A longitudinal speed of sound of 5.3 km/s, with a tolerance of 0.1 km/s, is to be found among 10 crystals of space group R-3m. Each candidate is calculated separately with SevenNet-0 in SevenNet 0.13.0. For each candidate, mean nearest-neighbour distance is already known from earlier calculations and is listed here:

<table>
<tr><th>candidate</th><th>mean nearest-neighbour distance (Å)</th></tr>
<tr><td>NaBiO2</td><td>2.4657</td></tr>
<tr><td>Ba2Pt3O8</td><td>2.1382</td></tr>
<tr><td>CuScO2</td><td>1.9158</td></tr>
<tr><td>HgSbSe2</td><td>2.9493</td></tr>
<tr><td>Zr2Hf3N5</td><td>2.2630</td></tr>
<tr><td>NaSbSe2</td><td>2.9486</td></tr>
<tr><td>Al4NiAgRu2</td><td>2.5108</td></tr>
<tr><td>Cr3FeCo2O8</td><td>2.0111</td></tr>
<tr><td>TaV2Co6Ni3</td><td>2.4557</td></tr>
<tr><td>CdPbSe2</td><td>2.9671</td></tr>
</table>

The choice was guided by a trend seen in earlier results for crystals of space group R-3m: a larger mean nearest-neighbour distance mostly comes with a lower longitudinal speed of sound.

Cr3FeCo2O8 was calculated first and gives 6.7 km/s. To bring the result down, TaV2Co6Ni3 was tried, having a larger mean nearest-neighbour distance of 2.4557 Å. It gives 5.6 km/s. From a straight line through the two most recent results, a mean nearest-neighbour distance of about 2.5770 Å is expected to meet the target. Al4NiAgRu2, with 2.5108 Å, is nearest among those left and yields 5.3 km/s. The search therefore stops here, since this is the crystal that was sought.